Which of 10 crystals that contain manganese has a formation energy of -1.78 eV/atom, within 0.06 eV/atom? The formation energy is calculated with PBEsol in VASP 6.6.1, one candidate at a time. Values of the mean nearest-neighbour distance from earlier calculations are given below for all candidates.

| candidate | mean nearest-neighbour distance (Å) |
|---|---|
| NaLiMn3O6 (C2) | 1.95 |
| MnAl2Ni3 (P4/mmm) | 2.48 |
| MnGa4Ir3 (Im-3m) | 2.59 |
| MnFeNi3Ir3 (P-4m2) | 2.55 |
| YMn2Sb2 (P-3m1) | 2.69 |
| MnSnO3 (R-3) | 2.07 |
| MnCdC2O6 (R-3) | 1.48 |
| MnFeNi5Pt (Imma) | 2.47 |
| LuMn2 (cubic Laves) | 2.62 |
| Mn2CoNi12Pt (I4/mmm) | 2.46 |

In earlier results for crystals that contain manganese, the mean nearest-neighbour distance and the formation energy mostly rise together: a larger mean nearest-neighbour distance comes with a higher formation energy. The search uses this.

1. The calculation for MnSnO3, the first candidate, yields -1.57 eV/atom.
2. The result exceeds the target. The next candidate should have a smaller mean nearest-neighbour distance, and NaLiMn3O6, at 1.95 Å, is chosen. It yields -1.81 eV/atom.

This crystal fulfils the condition. The search ends after two runs.